## Looking through films with (100) faces for a crystal of the right electron affinity

The task is to pick, from 9 films with (100) faces, a crystal whose electron affinity is 4.1 eV, within 0.1 eV. The electron affinity is computed with PBEsol in GPAW 26.7.0, one candidate after another. The atomic positions and cell shapes were taken from a prior LDA relaxation.

The table below lists the band gap of each candidate, as known from earlier calculations.

```
candidate       crystal structure    film  band gap (eV)
GaTlSe2(100)               I4/mcm  11.7 Å           0.51
PbClF(100)                 P4/nmm  10.0 Å           3.37
Sc2SeS2(100)                I-4m2   7.6 Å           0.44
GaCu2BSe4(100)                I-4  13.3 Å           0.28
TiO2(100)                    C2/m  17.3 Å           2.74
Li2HfO3(100)                 C2/m  14.0 Å           4.00
GaInSb2(100)               Pmn2_1   8.8 Å           0.98
YBiTeO2(100)                 I4mm   3.9 Å           1.75
Si2GeC(100)                Pmn2_1  10.1 Å           0.28
```

In films with (100) faces, the band gap and electron affinity have tended to move in opposite directions in earlier results: a larger band gap mostly means a smaller electron affinity. That guides the search.

I started with Li2HfO3(100), whose electron affinity comes out as 2.0 eV. That falls short, so the next candidate is GaInSb2(100), with a smaller band gap of 0.98 eV. Its result is 3.8 eV. Fitting a straight line to the last two results suggests a band gap of about 0.48 eV. Among the remaining candidates, GaTlSe2(100) (0.51 eV) is nearest, and it gives 4.8 eV. To sum up the three runs: the results and the search rule point to a band gap somewhere between 0.51 eV and 0.98 eV for the crystal we want. Looking through the candidates not yet tried, none has a band gap in that interval. The best result so far remains 3.8 eV, for GaInSb2(100).